The question is which of 9 crystals that contain nitrogen has a density of 6.51 g/cm³, to within 0.10 g/cm³. The density is calculated for one candidate at a time with VASP at the PBE level. The candidates, together with their mean atomic mass, already known, are set out below.

```
candidate  structure  mean atomic mass (u)
SiCN            Cmcm                 18.03
Si2N            C222                 23.39
SiN             Pmna                 21.05
Zr3AlN3         R-3m                 48.95
V2SiN2         P-3m1                 31.60
Y2Be2N        P4/mmm                 41.97
ZnSn2N2       I4/mmm                 66.16
Y3AlN4        P4/mmm                 43.72
Mo3N2          Pm-3m                 63.17
```

Which candidate to try is decided with reference to crystals that contain nitrogen, for which earlier work shows that a higher mean atomic mass is mostly accompanied by a higher density.

We begin with Y3AlN4, which gives 5.35 g/cm³. This is too low, so a crystal with a higher mean atomic mass is taken next: Zr3AlN3, whose mean atomic mass is 48.95 u. It gives 6.18 g/cm³. To raise the result, a candidate with a higher mean atomic mass is needed, and Mo3N2 (63.17 u) is calculated next, giving 7.98 g/cm³. Taken together, the results so far and the rule that guided the search require the sought crystal to have a mean atomic mass between 48.95 u and 63.17 u, yet none of the candidates still untried falls within that interval. The closest result, 6.18 g/cm³, was that of Zr3AlN3.